A crystal of the required band gap among crystals that contain silicon

Out of 15 crystals that contain silicon, the aim was to find one with a band gap of 0.863 eV, allowing 0.200 eV. Candidates were calculated one after another with HSE06 in VASP. All crystal structures had been relaxed beforehand with PBEsol. The table below listed the candidates with their mean atomic mass, which was known before the search began.

| candidate | structure | mean atomic mass (u) |
|---|---|---|
| CuAgSi4Sb6 | Cm | 85 |
| HgSiSe | P2_1/m | 103 |
| Si3SnO8 | Pmmm | 28 |
| Si7GeSn4 | Pm | 62 |
| Ti3SiO8 | P2/m | 25 |
| Ba2Si | antifluorite | 101 |
| ZnSiO3 | Ibam | 28 |
| ZrSi3O8 | Pm | 25 |
| SiGeO4 | I-4m2 | 27 |
| GaSiPbH | P3m1 | 77 |
| CaSi2 | P4_132 | 32 |
| Zn2Cu4SiGeS8 | C2 | 46 |
| Si2Ge | Imma | 43 |
| Hf3Si3N8 | Pm | 52 |
| TiSiSn2O8 | I-4m2 | 37 |

Among crystals that contain silicon, earlier results showed that the band gap was mostly smaller where the mean atomic mass was higher. The search followed this trend. For the first candidate, Ba2Si, the calculation gave 0.328 eV. Since the value was below the target, the search moved to a lower mean atomic mass with CuAgSi4Sb6, at 85 u, which gave 0.000 eV. Against expectation, CuAgSi4Sb6 took the result further from the target. This showed that more than mean atomic mass was involved, and the search continued. Since the value was below the target, the search moved to a lower mean atomic mass with Si7GeSn4, at 62 u, which gave 0.808 eV. The value was close enough to 0.863 eV, and the search stopped with this crystal.